### Thickness of a film with (100) faces and the surface energy of NbP2 (C2/m)

This part of the data set records a search for the thickness of a film with (100) faces that brings the surface energy of NbP2 (C2/m) to 2.437 J/m², to within 0.009 J/m², using calculations with rev-vdW-DF2 in CP2K. Because runs are possible only at 3.9, 7.7, 11.6 and 15.4 Å, any setting outside this list lies beyond what the data set can address.

At 15.4 Å, the starting point, the calculation yields 2.474 J/m². The search began at one end of the settings, where the result turned out too high. Only one direction was left open after that, and the following run, at 11.6 Å, gave 2.469 J/m².

Since the last change helped but did not go far enough, the next calculation is placed at 3.9 Å, beyond the previous setting. It gives 2.299 J/m². The results at 3.9 Å and 11.6 Å bracket the target. The next calculation is therefore done at 7.7 Å, in between, and yields 2.441 J/m². That result lies close enough to the target of 2.437 J/m², and no further runs were needed.